### Search for the share of In replaced by Mg that gives LaInAg2 (Heusler) a target volume per atom

The share of In replaced by Mg is to be found at which LaInAg2 (Heusler) has a volume per atom of 23.813 Å³, within 0.010 Å³. Calculations are done with PBE in the unnamed code. Runs are restricted to the settings 0, 25, 50, 75 and 100 %.

The first run is made at 100 %. Result: 24.052 Å³. The result from the first run, made at one end of the settings, is too high. The search is thus confined to one side, and 50 % follows. The value obtained is 23.956 Å³. The last change moved toward the target without reaching it. At 25 %, further along, 23.884 Å³ is obtained. A straight line through the two latest results meets the target at about 0 %. The setting 0 % is taken as nearest and gives 23.814 Å³. This is close enough to the target. The search was completed in four runs.